The search described below seeks the biaxial strain in the (001) plane at which BaCu2PBr (I4mm) has a volume per atom of 25.25 Å³, within 0.06 Å³, with every run done with PBE in VASP. Runs are available at 0, +1, +2 and +3 % and at no other settings, which means the setting in question can only be one of these.

At 0 %, the first value obtained is 24.85 Å³. It is known that stretching a crystal usually gives it more volume. With the current value too low, this pointed the search toward +2 %, and the run there gave 25.67 Å³. A straight line through the last two runs reaches the target at about +1.0 %, so the nearest available setting, +1 %, is taken next and gives 25.29 Å³. That is close enough to 25.25 Å³ to fall within the tolerance, and no further runs were needed.